Matching a target density within a set of crystals that contain tin

This search asks which of 12 crystals that contain tin reaches a density of 5.5 g/cm³, within 0.2 g/cm³. The density is computed for a single candidate at each step, with MACE-MPA-0 in MACE. We already have the mean atomic mass for all candidates, as listed below.

```
candidate              mean atomic mass (u)
Si5Sn3 (Pm)                            62.1
Si3Sn (R3m)                            50.7
Si11GeSn2C2 (Cm)                       40.2
Y4Al2Si4SnPb (P-1)                     70.7
K2HgSnCl6 (P4/mmm)                     61.0
Au2PtSnO4 (P-3m1)                      96.5
SnTe2 (Pa-3)                          124.6
Hf4TiSi2SnO16 (P-4m2)                  49.7
Nb6GaSn (Pm-3)                         93.2
ZnAg2SnS4 (I-4)                        66.0
Be2SiSnP4 (I-4)                        36.1
In2CdSnO6 (P-6m2)                      55.7
```

We let earlier results for crystals that contain tin guide the choice. In those, the ones with a higher mean atomic mass mostly have a higher density.

First up is Nb6GaSn. Its density is 8.5 g/cm³.

That is too high, so the next candidate should have a lower mean atomic mass: K2HgSnCl6, with 61.0 u. It gives 3.1 g/cm³.

The last two results, joined by a straight line, call for a mean atomic mass of about 75.3 u. We take Y4Al2Si4SnPb, the nearest remaining match at 70.7 u, and get 5.4 g/cm³.

This is close enough, so the search ends with this crystal after three runs.